The target is an effective electron mass of 0.31 mₑ, within 0.03 mₑ, and the candidates are 10 crystals of three elements. Calculations with PBEsol in GPAW are run for one of them at a time. The crystal structures were relaxed beforehand with HSE06.

Earlier calculations give the minimum direct gap of each candidate, as listed below.

| candidate | structure | minimum direct gap (eV) |
|---|---|---|
| TaGaO4 | P2/c | 3.53 |
| YAsO3 | R3m | 4.46 |
| TiSiO4 | F-43m | 4.25 |
| BeGeN2 | I-42d | 3.29 |
| GaAsO3 | R3m | 3.03 |
| SnSiO4 | F-43m | 3.03 |
| AuSbTe | C2/c | 0.47 |
| InAsO3 | R3m | 2.84 |
| Bi2SeO2 | I4/mmm | 1.37 |
| Ag2SiSe3 | Cmc2_1 | 0.72 |

In earlier results for crystals of three elements, the minimum direct gap and the effective electron mass mostly rise together: a larger minimum direct gap tends to come with a larger effective electron mass. This informs which candidate we take.

1. The first candidate is Ag2SiSe3, and its effective electron mass comes out as 0.10 mₑ.
2. Too low. The next candidate, InAsO3, has a larger minimum direct gap of 2.84 eV and gives 0.45 mₑ.
3. The result exceeds the target. Next comes Bi2SeO2, with a smaller minimum direct gap of 1.37 eV, and it gives 0.16 mₑ.

The search closes here without finding the crystal. From what we have computed, and from the rule that steered us, its minimum direct gap ought to lie between 1.37 eV and 2.84 eV. There is, however, no remaining candidate in that range. Of everything tried, InAsO3 came closest, with 0.45 mₑ.